This section finds the pressure that gives K2SnPbBr6 (P4/mmm) a minimum direct gap of 1.627 eV, within 0.020 eV. All runs used B3LYP as implemented in the unnamed code. Structural relaxation had been done with PBE before these calculations. Only 0, 0.5, 1 and 2 GPa are available as settings for the runs.

At 0 GPa, the result is 1.893 eV. The first run, at one end of the range of settings, gave a value above the target. All remaining settings lay on one side of it. We therefore ran 0.5 GPa next, which gave 1.763 eV. The linear estimate is 1.02 GPa. The nearest setting we can use is 1 GPa. It gives 1.639 eV. The target was 1.627 eV, and this result is within the tolerance. The search ended after three runs.